### Search for a given density among crystals of three elements

Among 11 crystals of three elements, the one sought has a density of 5.528 g/cm³, allowing 0.200 g/cm³. Its density is obtained candidate by candidate with rev-vdW-DF2 in VASP.

The mean atomic mass of each candidate is already known:

```
candidate  structure  mean atomic mass (u)
ZnPb3O4           Cm                    94
MgGe2O3         P4mm                    36
FePSe3          C2/m                    65
TiPtSe4         P2/m                    93
CrAsSe3         C2/m                    73
MgGeO2          C2/m                    32
Sb2AsSe2        C2/m                    95
Zr2InN      P6_3/mmc                    78
ZrSi3C4         Pmm2                    28
GePbC          P-3m1                    97
PtMoSe4        P-3m1                   101
```

For crystals of three elements, earlier results show that the density is mostly higher where the mean atomic mass is higher. This rule guides which candidate comes next.

The first candidate is Sb2AsSe2, with a density of 6.029 g/cm³.

With the result too high, TiPtSe4 is chosen for its lower mean atomic mass of 93 u. It returns 7.144 g/cm³.

The rule of thumb fails for TiPtSe4, whose result moved away from the target. The search continues with this in mind, as mean atomic mass is not all that matters. Since the result exceeds the target, FePSe3 follows, its mean atomic mass being lower at 65 u. The result is 5.408 g/cm³.

Here the crystal that was looked for is found, and no further candidates are needed.